Among 11 point defects in crystals that contain indium, I looked for one with a change in volume per atom of 1.263 %, within 0.100 %, calculating the change in volume per atom with PET-OMAD-S+D3(BJ) in UPET 0.3.1 for one candidate at a time. The table below lists the distance to the site's neighbours of each candidate, as known from earlier calculations.

```
candidate   crystal structure                      defect  mean distance to neighbours (Å)
GaIn2AsP2                P3m1                      25% Te                             2.73
Cs2InAgCl6              Fm-3m  Mg-doped, cell of 40 atoms                             2.48
InCuSe2                 I-42d  Ag-doped, cell of 40 atoms                             2.56
ScAlIn2N4                  Pm                     6.25% O                             2.13
Al4InAs2P3               Imm2  Zn-doped, cell of 30 atoms                             2.35
Ga3InCu4O8               P2/m  Si-doped, cell of 32 atoms                             1.84
AlInAsP                  P3m1  Ga-doped, cell of 36 atoms                             2.43
YScInN3                  I4mm                     6.67% O                             2.36
In7SbAs6                I-4m2                    7.14% Sn                             2.70
InAgS2                  I-42d  Zn-doped, cell of 32 atoms                             2.30
Al6InSb7                  R3m                    3.57% Si                             2.44
```

Earlier results for point defects in crystals that contain indium show that those with a larger distance to the site's neighbours mostly have a larger change in volume per atom. I used this to guide the choice of candidates.

Starting with Si-doped Ga3InCu4O8, I obtained a change in volume per atom of -1.485 %.

Since this falls short of the target, I turned to a crystal with a larger distance to the site's neighbours, namely ScAlIn2N4 with 6.25% O (2.13 Å), and obtained -0.059 %.

A linear estimate from the last two results gives a distance to the site's neighbours of about 2.40 Å. The closest remaining candidate is Ga-doped AlInAsP, with 2.43 Å, which gave -0.033 %.

That is too low, so I took a crystal with a larger distance to the site's neighbours next: Ag-doped InCuSe2, with a distance to the site's neighbours of 2.56 Å. It gave 1.211 %.

This crystal is therefore the one sought, found after four runs.